Among 8 crystals that contain nitrogen, we look for one whose minimum direct gap comes to 0.9 eV, allowing 0.1 eV either way. We calculate the minimum direct gap with LDA in SIESTA, one crystal at a time. These calculations did not relax the structures themselves. The structures had already been relaxed with r2SCAN.

To guide the search, we can use the mean atomic mass, which is known for all candidates. Here it is:

```
candidate        mean atomic mass (u)
Y2In3BN6 (Cm)                      51
MgSiGeSnN4 (Cm)                    37
Si3Ge3N8 (P-6)                     30
YGa2N3 (C2/c)                      45
NbN (I4_1md)                       53
Ge2SiN4 (R3m)                      33
AlBN2 (Pmn2_1)                     16
Y2Sc3Al3N8 (Cm)                    32
```

Earlier calculations on crystals that contain nitrogen show a trend that guides our choice: crystals of this kind with a higher mean atomic mass mostly have a smaller minimum direct gap.

The first candidate is Si3Ge3N8. Its minimum direct gap comes out as 3.3 eV. The result is above the target. Moving to a higher mean atomic mass leads to Y2In3BN6, whose mean atomic mass is 51 u. The calculation gives 0.9 eV. This falls within the tolerance, so the search is complete after two runs, and this crystal is our answer.